### Determination of the biaxial strain in the (010) plane at which Mg5ZnO6 (C2/m) attains a specified band gap

For Mg5ZnO6 (C2/m), the biaxial strain in the (010) plane is to be found at which the band gap equals 3.66 eV within 0.02 eV. Runs are made with revPBE+D3(BJ) in CP2K 2026.2. Structural relaxation was carried out in advance with PBE. Calculations are available only at the settings -1.5, -0.75, 0, +0.75 and +1.5 %.

The search is begun at 0 %, where 3.53 eV is found.
Too low a value is obtained, and with one run alone the direction cannot be judged. A second run at +0.75 % gives 3.46 eV.
On a straight line through the last two results the target lies near -1.39 %. This is approximated by -1.5 %, which gives 3.66 eV.
The target of 3.66 eV is thus reached within the tolerance, and the search ends here.